Density of V3In3N8 (P-6) as a function of biaxial strain in the (0001) plane

For V3In3N8 (P-6), which biaxial strain in the (0001) plane gives a density of 4.882 g/cm³, within 0.008 g/cm³? Each run is a PET-OMat-S+D3(BJ) calculation in UPET 0.3.1. Runs can be made only at -2.4, -1.6, -0.8 and 0 %. Settings in between cannot be run.

At -0.8 %, the first run gives 4.936 g/cm³.

Because stretching a crystal usually lowers its density and the current value is too high, the next setting to try is 0 %. This yields 4.884 g/cm³. The result is close enough to the target 4.882 g/cm³. No further run is needed.